**A target band gap among crystals that contain aluminium**

We search 9 crystals that contain aluminium for a band gap of 4.55 eV, within 0.20 eV, running revPBE in Quantum ESPRESSO for one candidate at a time. The geometries were taken from an earlier relaxation with PBE. For each candidate, the mean atomic mass is known in advance:

```
candidate      structure  mean atomic mass (u)
LaYAl2O6           I-42m                  37.8
AlGaIn2Sb4            Pm                 101.7
Sc8AlInN10          R-3m                  32.1
AlCoNi      half-Heusler                  48.2
Zn2Al2O5        P6_3/mmc                  29.4
YAlPd              P-62m                  74.1
MgAl2O4              R3m                  20.3
Sc4AlIn2N7          Imm2                  38.2
YAlNi              P-62m                  58.2
```

The choice is guided by earlier results for crystals that contain aluminium, where a higher mean atomic mass mostly went along with a smaller band gap.

The first candidate is AlCoNi, with a band gap of 0.00 eV. That's too low, so next is a crystal with a lower mean atomic mass: MgAl2O4, at 20.3 u. It gives 4.53 eV. The result is close enough to 4.55 eV, so we have found the crystal we were after.